Tuning the mean nearest-neighbour distance of HfSnO4 (Cmmm) through the biaxial strain in the (001) plane

We look for the biaxial strain in the (001) plane that brings the mean nearest-neighbour distance of HfSnO4 (Cmmm) to 2.053 Å (tolerance 0.002 Å), calculating with LDA in SIESTA. Keep in mind that runs are restricted to -2.25, -1.5, -0.75 and 0 %.

At 0 %, the result is 2.062 Å.

We are too high at the moment. Since stretching a crystal usually moves its atoms apart, -0.75 % is the sensible next step. It comes out at 2.053 Å. That is within the tolerance, so the search stops here.